### Target effective hole mass within crystals with the wurtzite structure

Among 13 crystals with the wurtzite structure, one with an effective hole mass of 0.464 mₑ within 0.020 mₑ is sought. WC calculations in FLEUR, one candidate at a time. Structures were relaxed beforehand with PBEsol. From previous calculations, the candidates have the following minimum direct gaps:

| candidate | minimum direct gap (eV) |
|---|---|
| BeS | 5.0 |
| GeC | 2.8 |
| CdSe | 0.5 |
| MgS | 3.3 |
| ZnS | 2.1 |
| MgSe | 2.5 |
| BN | 8.2 |
| MgTe | 2.4 |
| LiBr | 4.8 |
| BP | 2.7 |
| SiC | 3.9 |
| AlN | 4.1 |
| CdS | 1.1 |

Earlier results for crystals with the wurtzite structure show that a larger minimum direct gap mostly goes with a larger effective hole mass. This guides the choice of candidates.

The first candidate, AlN, gives 0.659 mₑ. Above the target, so a smaller minimum direct gap is tried next. MgTe, at 2.4 eV, gives 0.444 mₑ. Match found after two runs: this crystal meets 0.464 mₑ within tolerance.